Among 9 crystals that contain iron, we look for a volume per atom of 11.03 Å³ within 0.30 Å³, calculating one candidate after another with PBE+U in VASP. The table below lists the mean atomic mass of each candidate, which is already known:

| candidate | structure | mean atomic mass (u) |
|---|---|---|
| Eu12Fe6Au | Im-3 | 124 |
| SrFeGe2O6 | C2/c | 38 |
| FeNiO2F2 | Pc | 31 |
| Sr2AlFeO5 | Ima2 | 38 |
| KBaFeO3 | Cmce | 47 |
| NaFe3F10 | I-42m | 27 |
| NaFeGeO4 | P2_13 | 31 |
| GdFeCo3C | P6/mmm | 67 |
| FeCu2F4 | P4_122 | 37 |

Earlier results for crystals that contain iron show that those with a higher mean atomic mass mostly have a larger volume per atom. This guides the choice of candidates.

Starting with FeCu2F4, we obtain 14.57 Å³. The result exceeds the target. We move to a lower mean atomic mass and take NaFe3F10 (27 u), which yields 10.68 Å³. Since the value is below the target, we turn to FeNiO2F2, with a higher mean atomic mass of 31 u. It returns 11.06 Å³. The result is close enough to 11.03 Å³, and this crystal completes the search.